Which of 12 films with (010) faces reaches a band gap of 1.9 eV, within 0.2 eV? To answer this, the band gap is computed with r2SCAN in the unnamed code for one candidate at a time.

As a starting point, the workflow draws on earlier calculations of the mean nearest-neighbour distance, listed here for every candidate.

```
candidate	crystal structure	film	mean nearest-neighbour distance (Å)
AlGaInP3(010)	Imm2	7.9 Å	2.3741
Al3CoRhRu(010)	Amm2	6.2 Å	2.4974
PdPtSiGe(010)	Pmc2_1	6.1 Å	2.4222
ZrTi3O8(010)	Cmmm	9.8 Å	1.9114
HfO2(010)	Pnma	6.6 Å	2.0877
Co2CuAuSi4(010)	–	11 Å, Au at the surface	2.2968
LuRuB4(010)	Pbam	5.7 Å	1.9133
Th2SiGe(010)	–	12 Å, Th at the surface	2.8455
Al2SiGeO7(010)	Cm	7.8 Å	1.7133
NbAlO4(010)	Pbcn	11.3 Å	1.8309
Sc2Ge2Te4Se(010)	Cm	8.6 Å	2.7049
TaAlO4(010)	Pbcn	11.3 Å	1.8330
```

In earlier results for films with (010) faces, crystals whose mean nearest-neighbour distance is larger mostly have a band gap that is smaller, which serves as a guide for the selection.

1. Beginning with LuRuB4(010), the workflow obtains a band gap of 0.0 eV.
2. With the last result too low, Al2SiGeO7(010) is chosen next for its smaller mean nearest-neighbour distance of 1.7133 Å. Its calculation gives 3.6 eV.
3. Following a straight line through the previous two results, the target should lie at a mean nearest-neighbour distance near 1.8077 Å. Of the crystals not yet calculated, NbAlO4(010) (1.8309 Å) is closest, giving 3.2 eV.
4. With the last result too high, ZrTi3O8(010) is chosen next for its larger mean nearest-neighbour distance of 1.9114 Å. Its calculation gives 1.9 eV.

With this value the crystal meets the requirement, and no further candidates need to be calculated.